Crystals that contain silver: a search by Young's modulus

Using PET-OMat-S in UPET 0.3.1, I calculate the Young's modulus of 11 crystals that contain silver one by one until one comes to 36 GPa, within 2 GPa. The table below lists the volume per atom of each candidate, taken from earlier calculations.

<table>
<tr><th>candidate</th><th>volume per atom (Å³)</th></tr>
<tr><td>Li4AgCl5 (Immm)</td><td>18.34</td></tr>
<tr><td>CuAg3 (I4/mmm)</td><td>16.38</td></tr>
<tr><td>FeAgC2O6 (R-3)</td><td>11.32</td></tr>
<tr><td>Mn2AlAgO4 (I-42m)</td><td>13.53</td></tr>
<tr><td>Li2Ag2Sn2Sb3As (Fmm2)</td><td>27.17</td></tr>
<tr><td>Mg4GaInAg2S8 (Amm2)</td><td>23.33</td></tr>
<tr><td>NaLi4Ag3Se4 (P-43m)</td><td>21.00</td></tr>
<tr><td>NaAg3Cl4 (P-43m)</td><td>28.33</td></tr>
<tr><td>Al2NiCu4Ag (Pm)</td><td>12.99</td></tr>
<tr><td>Ga2AgAsSeS (C222_1)</td><td>23.98</td></tr>
<tr><td>MgScTlAg (F-43m)</td><td>21.02</td></tr>
</table>

For crystals that contain silver, a larger volume per atom has mostly gone with a lower Young's modulus in earlier results, and this guides my choice. My first calculation is for NaAg3Cl4, which gives 10 GPa. Since the value is too low, I move to Ga2AgAsSeS, whose volume per atom is smaller at 23.98 Å³. The result is 63 GPa. A straight line through the last two results puts the target at a volume per atom of about 26.20 Å³. Of the candidates left, Li2Ag2Sn2Sb3As comes nearest (27.17 Å³), and it gives 36 GPa. So this crystal is the one I wanted, and I stop here.